We set out to find which of 14 single layers has an ionisation energy of 6.207 eV, within 0.100 eV, calculating the ionisation energy with HSE06 in VASP 6.6.1 for one candidate at a time. The geometries entering these calculations come from an earlier relaxation with PBE. Earlier calculations have already given the band gap for every candidate, and these values are collected in the following table.

| candidate | band gap (eV) |
|---|---|
| CrSiTeS2 | 1.68 |
| InI | 2.79 |
| As4Se5S | 2.70 |
| PtSnSe3S | 1.55 |
| BiBr3 | 3.81 |
| PbBr2 | 3.64 |
| ZrHf3S8 | 2.06 |
| Zr3HfTe4Se4 | 0.22 |
| Y2Te2S | 1.35 |
| VReS4 | 1.73 |
| AsN | 2.88 |
| ZrHfS4 | 2.02 |
| CuAuO4F2 | 2.14 |
| SrCaCd2Br8 | 4.49 |

For single layers, previous results indicate that the ionisation energy tends to be higher where the band gap is larger, and the choice of the next candidate followed this trend.

Our starting point was PbBr2, for which the calculation gave 7.677 eV. Since the value lay above the target, the next candidate was ZrHfS4, which has a smaller band gap of 2.02 eV, and its calculation returned 7.023 eV. This is too high, so we turned next to a crystal with a smaller band gap, namely Y2Te2S, whose band gap is 1.35 eV. It gave 6.157 eV. The search therefore stopped with this crystal as the one being looked for.